Finding the biaxial strain in the (0001) plane that gives AlBSb2 (R3m) a chosen strain normal to the plane

At which biaxial strain in the (0001) plane does the strain normal to the plane of AlBSb2 (R3m) reach 0.42 %, within 0.04 %? This section answers the question with vdW-DF-C09 calculations in SIESTA. Keep in mind that the settings are fixed in advance. Only -1, -0.5, +0.5 and +1 % can be used.

We start at +0.5 %. This gives −0.20 %.

At this point the value is too low. It is known that a crystal that is stretched in a plane usually gets thinner across it, so the search moves to −0.5 %. The result there is 0.21 %.

Following a straight line through the last two points, the target should lie near −1.01 %. So the next run is at −1 %, the closest setting, and gives 0.43 %.

Since this is close enough to 0.42 %, the search is complete.